Search among crystals of space group Cmcm that contain oxygen for a target mean nearest-neighbour distance

The mean nearest-neighbour distance is calculated with MACE-MPA-0 in MACE for one candidate at a time, until one of 13 crystals of space group Cmcm that contain oxygen gives 1.6012 Å within 0.0200 Å.

The candidates are listed with their known mean atomic mass.

```
candidate,mean atomic mass (u)
LiTaO3,47
LaGdCuO4,61
TaCuO3,58
MnPO4,25
Lu3NbO7,66
CaCoSO,37
KAuO2,67
CaSeO4,31
La3NbO7,57
SrZnSO,50
SrZnO2,46
CrPO4,24
WO3,58
```

In choosing among the candidates, use is made of the observation that, for crystals of space group Cmcm that contain oxygen, a higher mean atomic mass mostly goes with a larger mean nearest-neighbour distance.

First, SrZnO2 is calculated. Its mean nearest-neighbour distance is 2.1486 Å.

Too high. A lower mean atomic mass is chosen next, that of CrPO4 (24 u), which yields 1.6170 Å.

With two runs made in total, this crystal is identified as the one sought.